Among 14 crystals of space group P4/mmm, we look for one with a Fermi velocity of 3.612 ×10⁵ m/s, within 0.200 ×10⁵ m/s. Each candidate is calculated in turn with WC in Elk 10.4.9. All structures were taken after a relaxation with r2SCAN.

Below, the mean atomic mass is listed for each candidate. These values are already known.

| candidate | mean atomic mass (u) |
|---|---|
| Ti2CuMo | 64 |
| HfW | 181 |
| TaPt | 188 |
| TaNbC2 | 74 |
| Ti2GaMo | 65 |
| CaPbBi2 | 166 |
| LaInN2 | 70 |
| Ti2NiMo | 63 |
| Hg2TeS | 140 |
| Ti2AlMo | 55 |
| TaRh | 142 |
| Ga2TeS | 75 |
| Hg2Pt | 199 |
| TaPd | 144 |

For crystals of space group P4/mmm, previous calculations show a trend: the mean atomic mass and the Fermi velocity mostly rise together. A higher mean atomic mass therefore suggests a higher Fermi velocity.

We begin with TaPt. Its Fermi velocity comes out as 6.187 ×10⁵ m/s. To lower the result, we choose TaRh, whose mean atomic mass of 142 u is lower. The calculation gives 6.110 ×10⁵ m/s. Too high. The next candidate should have a lower mean atomic mass, so we take Ga2TeS (75 u). Its result is 8.874 ×10⁵ m/s. Against the rule of thumb, Ga2TeS lies further from the target. Other factors than the mean atomic mass play a part, and we go on. To lower the result, we choose Ti2AlMo, whose mean atomic mass of 55 u is lower. The calculation gives 3.510 ×10⁵ m/s. Ti2AlMo meets the target with 3.510 ×10⁵ m/s, after four runs.